For ZrNb7N8 (C2/m), the mean nearest-neighbour distance depends on the biaxial strain in the (010) plane. Runs with PBE in VASP find the biaxial strain in the (010) plane that gives 2.193 Å, within 0.001 Å. The choice of setting is limited to -1, 0, +1 and +2 %.

The search starts at 0 %. The result is 2.199 Å. The value is too high. We know that stretching a crystal usually moves its atoms apart. So we move to −1 %. The result is 2.193 Å. The result is close enough to the target. No further run is needed.